### Searching crystals that contain copper for a given maximum atomic spin moment

Among 12 crystals that contain copper, the search looks for one with a maximum atomic spin moment of 6.68 μB (within 0.10 μB). Each candidate is calculated separately with PBE+U in VASP. Listed below is the volume per atom for each candidate, known from calculations carried out earlier.

```
candidate    structure  volume per atom (Å³)
Co3Cu2MoO8        R-3m                 11.07
NbV3Cu2O8         R-3m                 11.58
Eu4Cu4Pd8C      P4/mmm                 17.72
MnCu2O4           Imma                 12.55
LiCrCuF6        P4_2nm                 11.31
MnTlCuO2          Pnma                 16.84
MnCuMo2O8          P-1                 13.48
LiMn2Cu3F12       Cmmm                 11.97
V2MnCu6F18       P-3m1                 13.03
Sr3CrCuO6         C2/c                 14.05
MgNiCuF6         P-31c                 11.36
CoCuGeO4          Imma                 10.69
```

Earlier results for crystals that contain copper show that those with a larger volume per atom mostly have a larger maximum atomic spin moment. This guides the choice of candidates.

First, NbV3Cu2O8 is calculated. Its maximum atomic spin moment is 1.88 μB. That is below the target. The next candidate therefore has a larger volume per atom: Eu4Cu4Pd8C, at 17.72 Å³, which gives 6.72 μB. It matches the target of 6.68 μB, so the search ends here.